Which of 11 crystals of space group P3m1 that contain carbon has a bulk modulus of 159.05 GPa, within 7.00 GPa? To find out, we calculate the bulk modulus with MACE-MPA-0 in MACE 0.3.16, one candidate at a time. The table below lists the formation energy for each candidate, taken from earlier calculations.

```
candidate    formation energy (eV/atom)
VAlC2                             0.051
Ta4NbMoC2N4                      -0.696
Hf5NbC3N3                        -1.373
HfTaNbC3                         -0.775
Zr5NbC3N3                        -1.270
Ti3Al2Mo3C4                      -0.511
EuZn2SeC                         -0.226
Zr2Hf2CN3                        -1.511
Nb4MoCN4                         -0.744
Ti5NbC3N3                        -1.272
Si4SnC5                           0.013
```

A useful guide here comes from earlier results for crystals of space group P3m1 that contain carbon. In these, a higher formation energy is mostly found together with a lower bulk modulus, and we chose candidates accordingly. The calculation for Ti5NbC3N3, the first candidate, gives 281.01 GPa. That is too high. The next candidate should have a higher formation energy, so we choose Ti3Al2Mo3C4, with -0.511 eV/atom, and obtain 201.77 GPa. If the result changes linearly with the formation energy through the last two points, the target lies at about -0.101 eV/atom. We therefore take Si4SnC5, whose formation energy of 0.013 eV/atom is the closest left, and get 193.18 GPa. That lies above the target, so we move to VAlC2, which has a higher formation energy of 0.051 eV/atom. The calculation gives 156.81 GPa. This is the crystal we were looking for, so the search ends here after four runs.